Crystals of the WC type with a desired Fermi velocity

Which of 11 crystals of the WC type has a Fermi velocity of 2.504 ×10⁵ m/s, within 0.100 ×10⁵ m/s? We calculate the Fermi velocity one candidate at a time with PBE in CP2K. Structures were relaxed beforehand with PBEsol.

For guidance, the mean atomic mass of each candidate is listed:

```
candidate  mean atomic mass (u)
ZnCo                       62.2
TiRu                       74.5
WN                         98.9
TiS                        40.0
VN                         32.5
LiRh                       54.9
TiAl                       37.4
TiRh                       75.4
TaC                        96.5
CoAg                       83.4
RhMo                       99.4
```

The choice is guided by earlier results for crystals of the WC type: those with a higher mean atomic mass mostly have a higher Fermi velocity. The calculation begins with TiRu and yields 3.815 ×10⁵ m/s. Since the value lies above the target, we turn to LiRh, whose mean atomic mass is lower at 54.9 u. It gives 4.277 ×10⁵ m/s. Contrary to the rule of thumb, LiRh moved the result away from the target. The mean atomic mass alone does not decide, and the search goes on. To lower the result, the next candidate has a lower mean atomic mass: VN at 32.5 u, yielding 2.525 ×10⁵ m/s. This crystal is the one sought, and the search ends.